This search looked for the strain along [11-20] under uniaxial stress at which Li (hcp) had a volume per atom of 20.311 Å³, within 0.008 Å³. All runs used PBE in GPAW. The available settings were -2, -1, 0, +1 and +2 %, and no runs were made at other values.

The first run, at −1 %, gave 20.235 Å³. The value at that point was too low. Since stretching a crystal usually gives it more volume, the next run used 0 %, which gave 20.296 Å³. The last step went the right way but not far enough, so the next run was made further on, at +1 %. It gave 20.334 Å³. We found no available setting that gave 20.311 Å³ within the tolerance. The target fell between the results of the adjacent settings 0 % and +1 %, with 0 % the closer at 20.296 Å³. A linear estimate put the crossing near +0.4 %.